The goal is an elastic constant C11 of 180.90 GPa, within 10.00 GPa. The candidates are 13 crystals that contain indium. We calculate them one after the other with SevenNet-0, using SevenNet.

Earlier calculations provide one more number per candidate, the formation energy. See the table.

```
candidate,structure,formation energy (eV/atom)
Hf6In5,P6_3/mmc,-0.1321
Y3InP4,Pm-3m,-1.2472
AlInO3,R32,-2.2262
Al3InO6,R3,-2.6247
ZnCrInFe,P4mm,0.2129
AlGaIn2S6,P-6m2,-0.6160
YAlIn2N4,P3m1,-0.5809
ZnIn4CdO8,F-43m,-1.5099
Ba3InO,Pm-3m,-1.3025
InCu2Sb,P-6m2,-0.0092
Ba2NbInO6,P4/mmm,-2.5424
ScAl2InN4,P-42m,-1.0570
In2SbAs,P-4m2,-0.1635
```

We use a trend from earlier results. In crystals that contain indium, a higher formation energy usually comes with a lower elastic constant C11.

The search begins with Ba2NbInO6, which gives 251.93 GPa.

The result is too high, so we go to a higher formation energy. The next candidate is ZnIn4CdO8 (formation energy -1.5099 eV/atom). We get 171.14 GPa.

So this crystal is the one we wanted. We stop.